This search targets a Fermi velocity of 7.53 ×10⁵ m/s (within 0.01 ×10⁵ m/s) for Ga (Cmce) by varying the strain along [010] under uniaxial stress. All runs use PBEsol in GPAW. Calculations were feasible at -2.4, -1.6, -0.8 and 0 % and at no other setting.

The initial run at 0 % gives a value of 7.72 ×10⁵ m/s. My first result, obtained at one limit of the settings, exceeded the target. With only one direction left to explore, I ran -0.8 % next and obtained 7.61 ×10⁵ m/s.

Following a straight line through the last two runs, the target should lie near -1.38 %. The nearest available setting, -1.6 %, gives 7.53 ×10⁵ m/s. This is close enough to 7.53 ×10⁵ m/s to meet the tolerance, and I stopped there.